## A computational search of crystals of three elements for a specified band gap

This search targets a band gap of 1.1 eV, within 0.1 eV, among 10 crystals of three elements. Each candidate is calculated separately with TPSS in VASP 6.6.1.

The table lists the mean nearest-neighbour distance for every candidate, taken from previous calculations.

```
candidate,structure,mean nearest-neighbour distance (Å)
Mg4HfN4,P-43m,2.11
Mg4Ta2O9,P-3c1,1.98
Al4As3P,Pm,2.43
VFeSb,half-Heusler,2.49
ZrTiO4,P-4m2,2.00
KGaIn2,F-43m,3.26
Pb2SeS3,Fmm2,2.47
MgTiO3,R3c,1.91
AlGa3O6,R3,1.91
CaPbTe2,P4/mmm,3.24
```

For crystals of three elements, a smaller band gap has mostly been found together with a larger mean nearest-neighbour distance, and the selection relies on this.

The search begins with KGaIn2. Its calculated band gap is 0.0 eV. This is too low, so a crystal with a smaller mean nearest-neighbour distance follows: CaPbTe2, with 3.24 Å. It gives 1.1 eV. With the target of 1.1 eV met, this crystal is the one sought, found after two runs.